At which biaxial strain in the (001) plane would the mean nearest-neighbour distance of HfSi2SnO8 (Imm2) come to 1.8106 Å, within 0.0006 Å? We answered this with PET-OMAD-S runs in UPET. The available runs covered -0.8, 0, +0.8 and +1.6 % and no other settings.

We started at −0.8 %, which gave 1.8060 Å.

So far the value had been too low. As stretching a crystal usually moves its atoms apart, the search continued at +0.8 %, where the result was 1.8119 Å.

The target lay between the results at −0.8 % and +0.8 %, so the next run was at 0 %, between them. It gave 1.8089 Å.

No available setting reached the target of 1.8106 Å within the tolerance. It lay between the results for the neighbouring settings 0 % and +0.8 %, of which +0.8 % was closer at 1.8119 Å. Drawing a straight line between the two gave about +0.45 %.